# Finding the pressure that gives Ge9Sn (Imm2) the density I want

The aim is to locate the pressure for which the density of Ge9Sn (Imm2) comes to 5.3 g/cm³ within 0.1 g/cm³, using PBEsol in GPAW. Runs are only possible at 0, 2, 4 and 6 GPa, so the answer has to come from one of those settings.

The search begins at 4 GPa, which gives 5.6 g/cm³. The value so far is too high, and since pressure raises the density, the next setting to try is 0 GPa, which gives 5.3 g/cm³. That meets the target within the tolerance, so we can stop here.